We search 12 sheets that contain hafnium for one with an ionisation energy of 7.19 eV, within 0.04 eV. Each candidate is calculated in turn with PBE0@PBE in GPAW. Structure relaxation had been done separately, with PBE. From earlier calculations, the candidates have the following band gaps.

| candidate | band gap (eV) |
|---|---|
| ZrHfPtS6 | 2.9 |
| Zr2HfS6 | 2.9 |
| HfPt2S6 | 3.1 |
| Hf3Se2S4 | 2.4 |
| ZrHfPt2Se8 | 2.2 |
| Hf3TeSe4S | 1.9 |
| Hf3TeSeS4 | 2.3 |
| Hf3TeSe2S3 | 2.2 |
| Hf2Se3S | 2.1 |
| Hf3TeSe5 | 1.9 |
| Hf3TeS5 | 2.4 |
| HfPtSe4 | 2.2 |

In earlier results for sheets that contain hafnium, a larger band gap usually came with a higher ionisation energy. The search makes use of this. For Hf3TeS5, the first candidate, the ionisation energy is 6.65 eV. That falls short. A crystal with a larger band gap is next, namely ZrHfPtS6 at 2.9 eV, giving 7.19 eV. This crystal meets the target of 7.19 eV, so the search stops after two runs.